Searching over the biaxial strain in the (010) plane for a target strain normal to the plane in NaLiB2F8 (Amm2)

We look for the biaxial strain in the (010) plane that brings the strain normal to the plane of NaLiB2F8 (Amm2) to -0.5 %, with a tolerance of 0.1 %, using PBEsol calculations in VASP 6.6.1. Calculations can only be run at the following settings: -1, -0.5, +0.5 and +1 %.

A first run at -0.5 % yields 0.3 %. The value so far is too high. Since a crystal that is stretched in a plane usually gets thinner across it, the next setting should be +1 %, which gives -0.5 %. The target of -0.5 % is met within the tolerance, and the search ends here.